Adjusting the pressure until Ni3PtSi4 (Pm) has the wanted lattice parameter b

For Ni3PtSi4 (Pm), I look for the pressure at which the lattice parameter b comes to 3.397 Å, within 0.002 Å, using PBE in VASP 6.6.1. The available runs cover 0, 2.5, 5 and 7.5 GPa, with nothing in between.

At 0 GPa, the first run comes out at 3.433 Å.

At this point the result is too high, and pressure usually shortens the lattice parameters. That points to 2.5 GPa, and the run there gives 3.420 Å.

A straight line through the last two runs reaches the target at about 6.9 GPa. The nearest setting available is 7.5 GPa, and it gives 3.396 Å.

This lies within the tolerance, so I stop the search.